To identify which of 11 crystals that contain nitrogen had a maximum zone-centre phonon frequency without LO shift of 401.63 cm⁻¹ within 10.00 cm⁻¹, the candidates were calculated individually with PET-OMat-S in UPET 0.3.1.

Values of the mean atomic mass, already known for every candidate, are given in the table below.

```json
[
  {"candidate": "ScAl2InN4", "structure": "R-3m", "mean atomic mass (u)": 34},
  {"candidate": "ZrSn2N4", "structure": "Pm", "mean atomic mass (u)": 55},
  {"candidate": "Zr2HfCN2", "structure": "P-3m1", "mean atomic mass (u)": 67},
  {"candidate": "Al4As2PN", "structure": "P-42m", "mean atomic mass (u)": 38},
  {"candidate": "Y3Sc2Ga3N8", "structure": "Cm", "mean atomic mass (u)": 42},
  {"candidate": "ScGaInBN4", "structure": "P2/m", "mean atomic mass (u)": 37},
  {"candidate": "In5AsP3N", "structure": "Cm", "mean atomic mass (u)": 76},
  {"candidate": "Ga4Sb3N", "structure": "P-43m", "mean atomic mass (u)": 82},
  {"candidate": "ScAlGaN3", "structure": "I4mm", "mean atomic mass (u)": 31},
  {"candidate": "Y3Sc2GaN6", "structure": "P2/m", "mean atomic mass (u)": 43},
  {"candidate": "BaNa2BrN", "structure": "P4/mmm", "mean atomic mass (u)": 55}
]
```

Earlier results for crystals that contain nitrogen showed that those with a higher mean atomic mass mostly had a lower maximum zone-centre phonon frequency without LO shift, and this guided the choice of candidates.

ScGaInBN4 was calculated first, and its maximum zone-centre phonon frequency without LO shift was found to be 1600.56 cm⁻¹. As the value exceeded the target, the next candidate was Ga4Sb3N, whose mean atomic mass was higher at 82 u. The result was 402.03 cm⁻¹. The crystal was therefore the one sought, and the search concluded.